For Mg2Cd4Se3S3 (P3m1), we search for the pressure that yields a band gap of 1.944 eV within 0.010 eV, running HSE06@PBE calculations in GPAW. Before these calculations, the crystal structures had been relaxed with r2SCAN. Only the settings 0, 2, 4, 6 and 8 GPa enter the calculations, so the answer must come from among them.

The search starts at 0 GPa, where the result is 1.858 eV.

Because the opening run already sits at the end of the range and falls short of the target, the search can only continue in one direction. The next run uses 2 GPa and yields 1.938 eV.

With this result inside the tolerance, the search concludes.